# Search among crystals of space group Pnma for a given minimum direct gap

This search looks for a minimum direct gap of 2.91 eV, within 0.10 eV, among 8 crystals of space group Pnma. Each candidate is calculated in turn, using PBEsol in the unnamed code. Earlier calculations provide the formation energy for all candidates, as listed here.

| candidate | formation energy (eV/atom) |
|---|---|
| SrHfO3 | -3.4259 |
| Li2HIO | -1.5313 |
| LaTa3O9 | -3.1059 |
| Cu2HIO | -0.4091 |
| Ag2HIO | -0.4050 |
| BiBrO | -1.1584 |
| YTa3O9 | -3.0982 |
| ScTa3O9 | -3.0095 |

Among crystals of space group Pnma, a higher formation energy mostly goes with a smaller minimum direct gap. Earlier results show this, and the search uses it.

1. We start with SrHfO3. It gives 4.16 eV.
2. Above the target, so we move to a higher formation energy. Li2HIO has -1.5313 eV/atom and gives 4.36 eV.
3. Li2HIO goes the wrong way. The formation energy alone does not decide the result. We continue. Going to a higher formation energy because the value is too high: Cu2HIO, formation energy -0.4091 eV/atom, result 0.55 eV.
4. A straight line through the last two results points to a formation energy of about -1.1042 eV/atom. So BiBrO, with -1.1584 eV/atom, is next. This gives 2.85 eV.

This is the one that was looked for. The search stops after four runs.